This search targets a minimum direct gap of 2.276 eV (within 0.005 eV) for SrCaTi2O6 (I-42m) by varying the pressure. All runs use PBEsol in VASP 6.6.1. Calculations were feasible at 0, 2, 4 and 6 GPa and at no other setting.

The initial run at 0 GPa gives a value of 2.208 eV. I began at an extreme of the setting range and obtained a value below the target. That left settings on one side only, and I continued with 2 GPa, which yielded 2.244 eV. Drawing a straight line through the two most recent results, I place the target at about 3.8 GPa. The calculation at 4 GPa, the closest setting available, yields 2.278 eV. The result agrees with 2.276 eV within the tolerance, which concluded the search. In total I made three runs.